Search among crystals of three elements for a specified density

To find which of 15 crystals of three elements has a density of 5.65 g/cm³ within 0.20 g/cm³, calculations with PET-OMAD-S in UPET were carried out candidate by candidate.

The mean atomic mass of each candidate is already known and is listed below.

| candidate | structure | mean atomic mass (u) |
|---|---|---|
| VWO5 | I4mm | 44.97 |
| CaZn2Sb2 | P-3m1 | 82.87 |
| LiSi2N3 | Cmc2_1 | 17.52 |
| HfZnO3 | R-3 | 58.37 |
| NbMo3N4 | C2/m | 54.60 |
| MgIr2O4 | spinel | 67.53 |
| TaNbP2 | P4/mmm | 83.95 |
| Al5GaN6 | Pm | 24.06 |
| TiSnO4 | Pnc2 | 38.43 |
| Si6GeSn | R3m | 44.98 |
| ZrTiS4 | P2_1/m | 44.56 |
| NaBiTe2 | R3m | 121.79 |
| NaHO | P2_1/m | 13.33 |
| LaB2C2 | P4/mbm | 36.91 |
| Pb3SeS2 | Immm | 127.45 |

For crystals of three elements, earlier results indicate that the density is mostly higher where the mean atomic mass is higher. This was taken into account when the candidates were chosen.

First, NaHO was calculated, yielding a density of 2.14 g/cm³. Too low a result led to the choice of a crystal with a higher mean atomic mass, namely HfZnO3 (58.37 u), which yielded 8.52 g/cm³. A straight line through the last two results places the target at a mean atomic mass of about 38.11 u. Of the remaining candidates, TiSnO4 comes nearest (38.43 u), and it gave 5.75 g/cm³. With this, the sought crystal was found after three runs in total.